### Setting the biaxial strain in the (001) plane to reach a wanted minimum direct gap for LuV4AgO12 (P-1)

We want the biaxial strain in the (001) plane that brings the minimum direct gap of LuV4AgO12 (P-1) to 1.70 eV, with a tolerance of 0.01 eV. To find it, we run calculations with r2SCAN+D3(BJ) in the unnamed plane-wave code at several settings. Keep in mind that the geometries come from an earlier relaxation with PBEsol. Keep in mind that results can be obtained for -1, -0.5, 0, +0.5 and +1 % only, so those are the settings we can check.

Run one is at 0 % and yields 1.62 eV. We are below the target and need a second point to find the direction. At +0.5 %, the result is 1.66 eV.

Drawing a straight line through the last two points, we expect the target near +1.00 %. We run the closest setting, +1 %, and get 1.70 eV. The result falls within the tolerance, so the search is finished after three runs.